This search covers 8 sheets that contain silicon. It seeks an ionisation energy of 5.3 eV (tolerance 0.1 eV) and calculates it with HSE06@PBE in GPAW for one candidate at a time. All crystal structures had first been relaxed with PBE+D3(BJ). The table lists the band gap of every candidate, taken from earlier calculations.

```
candidate          form  band gap (eV)
Hg2SiO4    single layer           4.49
SiP            2 layers           2.11
SiGe2P3        2 layers           1.41
Si2CO2         2 layers           3.95
SiGe5P6    single layer           2.36
SiGeP2     single layer           2.39
SiS2           2 layers           4.28
SiSn3S8        2 layers           1.99
```

The choice is guided by earlier results for sheets that contain silicon: where the band gap is larger, the ionisation energy is mostly higher as well.

SiGeP2 is run first and yields 6.0 eV. Too high, so next is SiGe2P3, with its smaller band gap (1.41 eV). It comes out at 5.3 eV. That matches the target of 5.3 eV, so this is the crystal sought. The search ends after two runs.